At which pressure does the lattice parameter c of K2Na2I2O (I4/mmm) reach 15.03 Å, within 0.02 Å? We answer this with PBEsol calculations in VASP 6.6.1. We can run calculations at 0, 1, 2 and 4 GPa, and at no other settings.

Our first run is at 0 GPa and gives 15.51 Å. It is well established that pressure usually shortens the lattice parameters. With the current value too high, the sensible next choice is 1 GPa, and it yields 15.37 Å. From a linear estimate based on the last two runs, the target lies at about 3.4 GPa. Running at 4 GPa, the nearest available setting, yields 15.03 Å. Since this lies within the tolerance, no further runs are needed.